### Matching a required density of states near the Fermi level within films that contain vanadium

The question is which of 15 films that contain vanadium has a density of states near the Fermi level of 0.612 states/eV per atom, within 0.030 states/eV per atom. I calculate the density of states near the Fermi level with PBE in Quantum ESPRESSO 7.5, one candidate at a time.

I collected the mean nearest-neighbour distance of the candidates from earlier calculations in the following table.

```json
[
  {"candidate": "HfVAs(001)", "crystal structure": "–", "film": "7 Å, As at the surface", "mean nearest-neighbour distance (Å)": 2.643},
  {"candidate": "V3B2(100)", "crystal structure": "P4/mbm", "film": "11.5 Å", "mean nearest-neighbour distance (Å)": 2.047},
  {"candidate": "HfVGe(001)", "crystal structure": "–", "film": "7 Å, Ge at the surface", "mean nearest-neighbour distance (Å)": 2.649},
  {"candidate": "VMoGe4(010)", "crystal structure": "P2_1/m", "film": "5.2 Å", "mean nearest-neighbour distance (Å)": 2.541},
  {"candidate": "VBiN2F2(010)", "crystal structure": "Cmmm", "film": "3.8 Å", "mean nearest-neighbour distance (Å)": 1.993},
  {"candidate": "TaVN2(100)", "crystal structure": "Imm2", "film": "7.2 Å", "mean nearest-neighbour distance (Å)": 2.056},
  {"candidate": "NbV(010)", "crystal structure": "Cmmm", "film": "9.3 Å", "mean nearest-neighbour distance (Å)": 2.651},
  {"candidate": "VCo2Si(110)", "crystal structure": "Heusler", "film": "4.0 Å", "mean nearest-neighbour distance (Å)": 2.317},
  {"candidate": "VNiPt(010)", "crystal structure": "Imm2", "film": "9.1 Å", "mean nearest-neighbour distance (Å)": 2.527},
  {"candidate": "Zr3Ti2VC6(010)", "crystal structure": "C2/m", "film": "14.3 Å", "mean nearest-neighbour distance (Å)": 2.142},
  {"candidate": "Nb3VN4(11-20)", "crystal structure": "P-6m2", "film": "5.8 Å", "mean nearest-neighbour distance (Å)": 2.056},
  {"candidate": "VNiF(11-20)", "crystal structure": "R3m", "film": "3.9 Å", "mean nearest-neighbour distance (Å)": 2.125},
  {"candidate": "V2C(010)", "crystal structure": "Pbcn", "film": "11.5 Å", "mean nearest-neighbour distance (Å)": 1.982},
  {"candidate": "VNi4Mo(100)", "crystal structure": "C2/m", "film": "4.2 Å", "mean nearest-neighbour distance (Å)": 2.454},
  {"candidate": "VMnN2(11-20)", "crystal structure": "R-3m", "film": "4.3 Å", "mean nearest-neighbour distance (Å)": 1.980}
]
```

Among films that contain vanadium, a larger mean nearest-neighbour distance has mostly gone with a higher density of states near the Fermi level in earlier results, so I chose the next candidate on that basis.

1. First run: TaVN2(100), giving 0.701 states/eV per atom.
2. That is too high, so the next candidate should have a smaller mean nearest-neighbour distance. I chose V2C(010), whose mean nearest-neighbour distance is 1.982 Å. It gives 0.834 states/eV per atom.
3. This is against the rule of thumb: V2C(010) lies further from the target than before. Other factors besides mean nearest-neighbour distance play a part, so I keep searching. Since the result is above the target, I picked a crystal with a smaller mean nearest-neighbour distance: VMnN2(11-20), at 1.980 Å. It gives 0.610 states/eV per atom.

I stopped after three runs, since VMnN2(11-20) gives 0.610 states/eV per atom and so meets the target.